**Search over share of Si replaced by In for a chosen lattice parameter c in Si5Ge7 (Cm)**

This section records a search for the share of Si replaced by In that brings the lattice parameter c of Si5Ge7 (Cm) to 9.39 Å, with a tolerance of 0.01 Å. All runs use PBEsol in GPAW 26.7.0. Calculations are available only at the following settings: 0, 6.67, 10 and 20 %.

The first run, at 6.67 %, gives 9.45 Å.

Too high so far. To find out which way to move, a second run is made at 20 %, and it yields 9.64 Å.

A straight line through the last two runs reaches the target at about 2.5 %. The nearest available setting is 0 %, which gives 9.39 Å.

This value is acceptable, being within the tolerance, and the search concludes with three runs in all.